Search over pressure for a target mean nearest-neighbour distance in HfVW2N2 (P4mm)

For HfVW2N2 (P4mm), we look for the pressure that gives a mean nearest-neighbour distance of 2.1603 Å within 0.0009 Å, using PET-OMat-S calculations in UPET. Runs are possible only at 0, 2, 4, 6 and 8 GPa, and the search therefore stays within this set.

The first run, at 6 GPa, gives 2.1460 Å. The current value is too low. Since pressure usually brings the atoms closer together, the search moves to 4 GPa, which gives 2.1504 Å. Drawing a straight line through the last two results, we expect the target at about −0.5 GPa. The run at 0 GPa, the nearest setting, yields 2.1597 Å. We accept 0 GPa, which gives 2.1597 Å and thus meets the target after three runs.